The task is to find the biaxial strain in the (001) plane at which the volume per atom of TaIrTe4 (Pmn2_1) reaches 26.20 Å³, within 0.06 Å³. This is determined by calculations with r2SCAN+D3(BJ) in VASP. Runs are limited to -2, -1, 0, +1 and +2 %.

The search starts at 0 %, with a result of 26.60 Å³.
So far the value is too high. It is known that stretching a crystal usually gives it more volume. The next setting is therefore -2 %, which gives 26.01 Å³.
A linear estimate from the last two points puts the target near -1.4 %. The run at -1 %, the closest available setting, gives 26.31 Å³.
Of the available settings, -2 % and -1 % are neighbours whose results lie on either side of the target of 26.20 Å³, both outside the tolerance. -1 % gives the closest value, 26.31 Å³. The target would be reached at about -1.4 % on a straight line between the two results.